# Biaxial strain in the (0001) plane and the mean nearest-neighbour distance of NiS (NiAs type)

Calculations with PBEsol in VASP 6.6.1 are used to find the biaxial strain in the (0001) plane at which NiS (NiAs type) attains a mean nearest-neighbour distance of 2.328 Å, to within 0.002 Å. Calculations are available only at the settings -2.4, -1.2, 0, +1.2 and +2.4 %.

The first run, at 0 %, gives 2.340 Å. The value obtained so far is too high. Since stretching a crystal usually moves its atoms apart, the next run uses -1.2 %, which gives 2.329 Å. With the result inside the tolerance, the search is complete after two runs.